Among 8 crystals of space group P2 that contain oxygen, we look for one with a lattice parameter a of 4.9664 Å, to within 0.0100 Å. Candidates are calculated one after another with rSCAN in VASP 6.6.1. The following table lists the mean atomic mass of the candidates, which is known beforehand.

| candidate | mean atomic mass (u) |
|---|---|
| MgZnTe2O8 | 39 |
| YScTa2O8 | 52 |
| LuScTa2O8 | 59 |
| LaScTa2O8 | 56 |
| MgZnW2O8 | 49 |
| GeSn3O8 | 46 |
| ScTa2AlO8 | 47 |
| MgZnMo2O8 | 34 |

For crystals of space group P2 that contain oxygen, earlier results indicate that the lattice parameter a is mostly larger where the mean atomic mass is higher. The choice of candidates follows this trend.

LaScTa2O8 is calculated first and gives 5.1030 Å. Since the value exceeds the target, we move to a lower mean atomic mass and take MgZnW2O8, whose mean atomic mass is 49 u. The result is 4.6682 Å. A straight line through the last two results puts the target at a mean atomic mass of about 54 u. Of the remaining candidates, YScTa2O8 comes nearest (52 u). It gives 4.9670 Å. This crystal meets the target 4.9664 Å within the tolerance, so it is the one sought. The search ends after three runs.